The aim is to find the biaxial strain in the (110) plane at which the volume per atom of Zr3HfO8 (I-42m) reaches 11.52 Å³, within 0.02 Å³. Calculations with PBE in VASP are used to answer this. Runs can be performed at -1.6, -0.8, 0, +0.8 and +1.6 %, and at no settings in between.

Starting from +0.8 %, the first result is 11.58 Å³. At this point the result is too high. It is known that stretching a crystal usually gives it more volume. This points the search toward 0 %, where the value is 11.47 Å³. Both neighbouring settings, 0 % and +0.8 %, miss the tolerance, although the target of 11.52 Å³ lies between their results. The search therefore reports 0 % as the closest, with 11.47 Å³. Interpolating linearly between the two results gives an estimate of about +0.36 %.